Among 9 crystals that contain nickel, I wanted to find one with a volume per atom of 13.5 Å³, allowing 0.3 Å³. Rather than calculating all of them, I computed the volume per atom with MACE-MPA-0 in MACE 0.3.16 for one candidate after another.

For each candidate the mean atomic mass is already known. It is listed in the following table.

```
candidate	structure	mean atomic mass (u)
Fe3Co2NiSn6	Cmmm	88.03
MnFeNi3Pd3	P4mm	75.77
Ni3PdSi4	Amm2	49.35
Fe3Ni5	Pmm2	57.62
BaNi2Ge2	I4/mmm	80.00
Zn3FeNi3Ge	P4mm	62.59
Mn2FeNi4Pd	P-4m2	63.36
YTaNi2Sn2	R3m	104.11
Al2CoNi	P2_1	42.90
```

My choice is guided by earlier results for crystals that contain nickel, in which those with a higher mean atomic mass mostly also show a larger volume per atom. I began with Fe3Co2NiSn6, for which the volume per atom comes out as 17.5 Å³. Too high. The next choice is therefore Zn3FeNi3Ge, with a lower mean atomic mass of 62.59 u. Its result is 12.7 Å³. A linear estimate from the last two results places the target near a mean atomic mass of 66.83 u. The closest remaining candidate is Mn2FeNi4Pd (63.36 u), which gives 12.3 Å³. With Mn2FeNi4Pd the value went the wrong way, against the expected tendency. Clearly the mean atomic mass does not settle the matter alone, and the search goes on. As the value is too low, I went on to MnFeNi3Pd3, whose mean atomic mass of 75.77 u is higher. The calculation gives 13.3 Å³. That matches the target of 13.5 Å³, and the search among the crystals is complete.